The question for KLiBi2O6 (R32) is which strain along [1-100] under uniaxial stress puts its mean nearest-neighbour distance at 2.141 Å, allowing 0.002 Å either way. We find out with PBEsol calculations in VASP. Calculations were possible only at -3, -2, -1 and 0 %.

We start at -1 %, which gives 2.147 Å. The value so far is too high. Since stretching a crystal usually moves its atoms apart, the next setting should lie on the side that corrects this, so we try -2 %, which gives 2.137 Å. The results for -2 % and -1 %, two neighbouring settings, bracket the target of 2.141 Å, but each lies outside the tolerance. The nearest is the one for -2 %, which gives 2.137 Å. A straight line between the two results crosses the target at about -1.6 %.